The volume per atom of Sr2TiRuO6 (P4/mmm) as a function of the pressure

For Sr2TiRuO6 (P4/mmm), we look for the pressure that brings the volume per atom to 12.05 Å³, allowing a tolerance of 0.03 Å³. Each run is a PBE calculation in the unnamed code. The settings open to us are limited to 0, 2, 4 and 6 GPa, so only these can be considered.

A first run at 0 GPa gives a value of 12.25 Å³.

We know that pressure lowers the volume per atom. With the current value too high, this points to 2 GPa as the next setting, and the run there gives 12.11 Å³.

The last step went the right way but not far enough, so we go further, to 6 GPa. This gives 11.86 Å³.

Since the target falls between the values at 2 GPa and 6 GPa, the next run is at 4 GPa, between these two settings. We obtain 11.98 Å³.

The search ends without a matching setting. The settings 2 GPa and 4 GPa are neighbours, and the target of 12.05 Å³ lies between their results, but neither result falls within the tolerance. The closer of the two is 2 GPa, with 12.11 Å³. A straight line between the two results would reach the target at about 2.9 GPa.

Let us collect the runs from this section in one table, keeping the order in which they were done.

| pressure (GPa) | volume per atom (Å³) |
|---|---|
| 0 | 12.25 |
| 2 | 12.11 |
| 6 | 11.86 |
| 4 | 11.98 |